This section describes a search among 10 crystals that contain scandium for a minimum direct gap of 3.41 eV, allowing 0.07 eV. Candidates are calculated one at a time with LDA in Elk. Before these calculations, the structures were relaxed with a different method, PBEsol. For every candidate we already know the mean atomic mass, as given in the following table.

| candidate | mean atomic mass (u) |
|---|---|
| Sc2AlN3 (P-3m1) | 26.5 |
| ScInN2 (C2/m) | 46.9 |
| ScB3N4 (P-43m) | 16.7 |
| YScInN3 (Imm2) | 48.5 |
| ScGaN2 (R-3m) | 35.7 |
| ScInN2 (P3m1) | 46.9 |
| ScNiBi (half-Heusler) | 104.2 |
| ScNiP (half-Heusler) | 44.9 |
| CuScO2 (R-3m) | 35.1 |
| Sc3GaN4 (Cmmm) | 32.6 |

Earlier results for crystals that contain scandium show that those with a higher mean atomic mass mostly have a smaller minimum direct gap. We use this to guide the choice among the candidates.

Starting with ScInN2 (P3m1), we obtain a minimum direct gap of 1.47 eV. This is too low, so the next candidate should have a lower mean atomic mass. We take ScB3N4, with a mean atomic mass of 16.7 u, and obtain 3.45 eV. The result agrees with the target within the tolerance, so the search ends with this crystal.